## Screening films with (100) faces for a chosen ionisation energy

Calculations with LDA in CP2K, one candidate at a time, are to find which of 12 films with (100) faces has an ionisation energy of 5.966 eV within 0.050 eV. Before these calculations, the structures were relaxed with HSE06. Earlier calculations supply the band gap of the candidates, which the table below collects.

| candidate | crystal structure | film | band gap (eV) |
|---|---|---|---|
| Cd2SiSnP4(100) | I-4 | 5.8 Å | 0.868 |
| Ga2In3P5(100) | I-4m2 | 4.0 Å | 1.338 |
| Zn2GaNO2(100) | Cmc2_1 | 9.6 Å | 1.449 |
| Cd3Hg2SeS4(100) | I-4m2 | 8.3 Å | 0.922 |
| Pb3O4(100) | Pbam | 6.8 Å | 1.786 |
| AlAgHg2S4(100) | I-42m | 5.8 Å | 1.909 |
| Ag2SnSeS2(100) | Cmc2_1 | 12.2 Å | 0.805 |
| ZnAlNO(100) | Pca2_1 | 13.7 Å | 1.706 |
| GeSn4Te5(100) | I4 | 19.7 Å | 0.682 |
| Bi2SO2(100) | Pnnm | 5.7 Å | 1.200 |
| Zn4CdTeSe4(100) | Imm2 | 8.2 Å | 1.443 |
| Mg2CdSeS2(100) | Cmc2_1 | 12.3 Å | 2.296 |

In films with (100) faces, as earlier results show, the ionisation energy mostly rises with the band gap, being higher where the band gap is larger, and the choice follows this.

The calculation for Ag2SnSeS2(100), taken first, yields 5.524 eV. Since the result is too low, Bi2SO2(100) is taken next, with its larger band gap of 1.200 eV. It gives 5.459 eV. Against expectation from the band gap, the result for Bi2SO2(100) lies further from the target. Further candidates follow. Since the result is too low, Pb3O4(100) is taken next, with its larger band gap of 1.786 eV. It gives 6.667 eV. Drawn through the last two results, a straight line meets the target at a band gap of about 1.446 eV. Nearest among those left is Zn4CdTeSe4(100), at 1.443 eV. It yields 5.518 eV. The last two results, joined by a straight line, point to a band gap of about 1.577 eV. Of the remaining crystals, Zn2GaNO2(100), with 1.449 eV, is closest and gives 5.945 eV. With this value inside the tolerance, the search is complete after five runs.